# Exercise: setting the minimum direct gap of Zn4TeSe3 (P-43m) by changing the pressure

The goal is to find the pressure that brings the minimum direct gap of Zn4TeSe3 (P-43m) to 1.28 eV, with a tolerance of 0.02 eV. Each run is a PBE calculation in Quantum ESPRESSO 7.5. Keep in mind that runs exist for 0, 2, 4 and 8 GPa only.

The first run, at 0 GPa, gives 0.94 eV. With 4 GPa, the next run gives 1.13 eV. This is the only direction left, because the first run used the last setting at one end of the range and its value was too low.

Fitting a straight line through the last two runs gives about 7.2 GPa for the target. The next run is therefore at 8 GPa, the nearest available setting, and gives 1.27 eV. We are within the tolerance now, so the search stops here after three runs.